This part looks for a crystal among 9 crystals of space group Cm whose effective electron mass is 1.03 mₑ, with a tolerance of 0.01 mₑ. Candidates are calculated one after the other with PW91, using GPAW. A separate method, r2SCAN, was used to relax the crystal structures before these calculations were made.

For each candidate, the band gap has been calculated before, and the values are given in the table below.

```json
[
  {"candidate": "CaMg2CdSe4", "band gap (eV)": 1.932},
  {"candidate": "ScAlN2", "band gap (eV)": 2.653},
  {"candidate": "Zn4TeSeS2", "band gap (eV)": 0.912},
  {"candidate": "CaMg2CdO4", "band gap (eV)": 1.873},
  {"candidate": "CaMg2CdTe4", "band gap (eV)": 1.779},
  {"candidate": "CaMg2CdS4", "band gap (eV)": 2.499},
  {"candidate": "Mg4TeSeS2", "band gap (eV)": 1.980},
  {"candidate": "Zn2Cd2HgTe5", "band gap (eV)": 0.435},
  {"candidate": "Cd4TeSeS2", "band gap (eV)": 0.397}
]
```

The choice of candidates was guided by a trend seen in earlier results for crystals of space group Cm: those with a larger band gap mostly have a larger effective electron mass.

1. For the first candidate, CaMg2CdSe4, the calculated effective electron mass is 0.19 mₑ.
2. Since the result is below the target, a crystal with a larger band gap is chosen next. This is ScAlN2, whose band gap is 2.653 eV, and it gives 1.03 mₑ.

With this value inside the tolerance, this crystal is the one that was looked for.